## Screening single layers that contain tellurium for a wanted ionisation energy

We are looking among 14 single layers that contain tellurium for one with an ionisation energy of 5.442 eV, to within 0.060 eV. Each candidate is calculated separately with LDA in VASP 6.6.1. Before starting, it helps to have the band gap of each candidate at hand. These values come from earlier calculations:

| candidate | band gap (eV) |
|---|---|
| Sn8TeSe4S3 | 0.6 |
| Bi3SbTe6 | 0.8 |
| Mo2TeSe2S | 1.5 |
| W2MoTe6 | 1.2 |
| SnTe | 0.5 |
| GeBi2Te4 | 0.9 |
| Ge4Te2SeS | 0.8 |
| SnBiSbTe4 | 0.6 |
| PbBi2Te4 | 0.9 |
| Ga3TeSeS | 1.7 |
| WTe2 | 1.2 |
| Sb4Te3S3 | 0.6 |
| SnBi2Te4 | 0.7 |
| BiSbTeSe2 | 0.8 |

A useful guide for single layers that contain tellurium: in earlier results, a larger band gap mostly came with a higher ionisation energy. We choose candidates with this in mind.

1. For SnTe, the first candidate, the ionisation energy is 4.087 eV.
2. To bring the value up we choose a larger band gap: Mo2TeSe2S has 1.5 eV and gives 5.483 eV.

The result lies within the tolerance, so this crystal is the one we wanted.